### Solution sheet: formation energy of crystals that contain calcium

Goal: a formation energy of -3.00 eV/atom, within 0.10 eV/atom. Candidates: 14 crystals that contain calcium. Method: PBE in CP2K, one candidate per run. Known values of the mean atomic mass for all candidates:

```
candidate,structure,mean atomic mass (u)
CaIrS3,Cmcm,65.70
CaSb2O6,Fm-3m,42.18
BaCaSn2O6,P4/mmm,51.08
Ca3GeAs,Pm-3m,53.56
Ca2ScNbO6,Pmm2,31.40
CaNiSO,Pmmm,36.71
CaZnAsI,R3m,76.82
BaCaHf2O6,P4/mmm,63.04
CaZrSnPbO6,F-43m,55.32
SrCaCd2,Heusler,88.13
CaPd5,P6/mmm,95.36
CaReBiSb,I4/mmm,139.26
CaTiSeO2,P4/mmm,39.78
Ca2AsI,R-3m,70.49
```

Earlier results for crystals that contain calcium help here. In these, the formation energy is mostly higher when the mean atomic mass is higher.

First candidate: CaSb2O6. Result: -1.25 eV/atom.

That is too high. So a crystal with a lower mean atomic mass is next: Ca2ScNbO6, with 31.40 u. It gives -3.01 eV/atom.

The result meets -3.00 eV/atom. This is the crystal we sought, found after two runs.